I searched for the pressure that gave SiGe (zinc blende) a minimum direct gap of 3.262 eV within 0.030 eV, calculating each setting with HSE06@PBE in GPAW 26.7.0. I used structures that had been relaxed beforehand with LDA. I was limited to runs at 0, 1, 2, 3 and 4 GPa, so no intermediate settings were tried.

I started at 3 GPa, which gave 3.158 eV. The value was below the target, but a single run gave no direction, so I tried 1 GPa as well. That gave 2.903 eV.

A linear estimate from the previous two points gave about 3.8 GPa. I ran the nearest available setting, 4 GPa, which gave 3.278 eV. That matched the target of 3.262 eV within the tolerance, so I stopped.